For Ga2InP3 (P3m1), the strain along [0001] under uniaxial stress is sought at which the volume per atom comes to 21.73 Å³, with a tolerance of 0.02 Å³. The runs are PBEsol calculations performed in ABINIT. Within the present scheme, calculations are possible exclusively at -3, -2, -1 and 0 %.

The initial run is made at 0 % and yields 21.86 Å³. The current value is too high. It is known that stretching a crystal usually gives it more volume. The search therefore moves to -2 %, which yields 21.62 Å³. A linear estimate from the last two runs gives about -1.1 %. Since -1 % is the nearest available setting, it is used next, yielding 21.74 Å³. Since this is within the tolerance, the search terminates here, having required three runs.